Finding the right electron affinity among films that contain oxygen

Which of these 11 films that contain oxygen has an electron affinity of 3.01 eV, give or take 0.20 eV? We work through them one by one with PBE runs in Quantum ESPRESSO.

Below is the mean nearest-neighbour distance per candidate, as found in earlier calculations.

\begin{tabular}{lrrr}
\hline
candidate & crystal structure & film & mean nearest-neighbour distance (Å) \\
\hline
TiWO4(001) & P2\_1/c & 9.9 Å & 1.890 \\
GeO2(0001) & P3\_221 & 7.7 Å & 1.771 \\
LaYO3(010) & P2\_1/m & 5.7 Å & 2.202 \\
K4I2O(100) & I4/mmm & 8.0 Å & 2.896 \\
LiGaO2(110) & P4/mmm & 8.5 Å & 1.972 \\
LiTaO3(0001) & R-3 & 14.5 Å & 1.953 \\
Na2PtO2(010) & Immm & 9.3 Å & 2.150 \\
LaVO4(100) & I4\_1/amd & 11.3 Å & 1.843 \\
VPO4(100) & I-4 & 10.5 Å & 1.604 \\
Cs2O(11-20) & R-3m & 6.4 Å & 2.641 \\
Y2ScNbO7(010) & Cm & 9.6 Å & 1.959 \\
\hline
\end{tabular}

Earlier work on films that contain oxygen suggests a rule of thumb: where the mean nearest-neighbour distance is larger, the electron affinity is mostly smaller. We follow it here. We started with LiTaO3(0001). Its electron affinity comes out at 2.19 eV. That falls short. Trying a smaller mean nearest-neighbour distance with GeO2(0001) (1.771 Å) gives 5.56 eV. Drawing a straight line through the two latest points suggests a mean nearest-neighbour distance near 1.909 Å. So next is TiWO4(001) (1.890 Å): 4.66 eV. Search closed after three runs without a hit. Going by the results so far and the rule we used to steer the search, the crystal we want should have a mean nearest-neighbour distance between 1.890 Å and 1.953 Å, but none of the remaining candidates falls in that window. The closest was LiTaO3(0001), at 2.19 eV.